Goal of this workflow: among 11 crystals of space group P2/m, find one whose maximum zone-centre phonon frequency without LO shift is within 20 cm⁻¹ of 709 cm⁻¹. The candidates are calculated one at a time in MACE 0.3.16 at the MACE-MPA-0 level.

Each candidate's volume per atom is known from previous calculations and is listed below.

```json
[
  {"candidate": "La2Fe3Ru3Si4", "volume per atom (Å³)": 16.14},
  {"candidate": "FeNiS4", "volume per atom (Å³)": 14.02},
  {"candidate": "CoNi3Sn4", "volume per atom (Å³)": 17.51},
  {"candidate": "ZrHf3O8", "volume per atom (Å³)": 12.89},
  {"candidate": "CoCu2AuSn4", "volume per atom (Å³)": 19.85},
  {"candidate": "Al8CoNi4Cu", "volume per atom (Å³)": 13.32},
  {"candidate": "Cd4SiSnO8", "volume per atom (Å³)": 12.31},
  {"candidate": "Al5Cu", "volume per atom (Å³)": 15.54},
  {"candidate": "VZn4AlO8", "volume per atom (Å³)": 10.63},
  {"candidate": "GaInAg2O4", "volume per atom (Å³)": 13.95},
  {"candidate": "Sc5InN6", "volume per atom (Å³)": 11.69}
]
```

Earlier results for crystals of space group P2/m show that those with a larger volume per atom mostly have a lower maximum zone-centre phonon frequency without LO shift. This guides which candidate to try next.

First up is Al5Cu. The calculation gives a maximum zone-centre phonon frequency without LO shift of 300 cm⁻¹.

Too low, so we pick a candidate with a smaller volume per atom. VZn4AlO8 has 10.63 Å³ and gives 697 cm⁻¹.

That matches 709 cm⁻¹ within the tolerance, so this crystal is the one, found after two runs.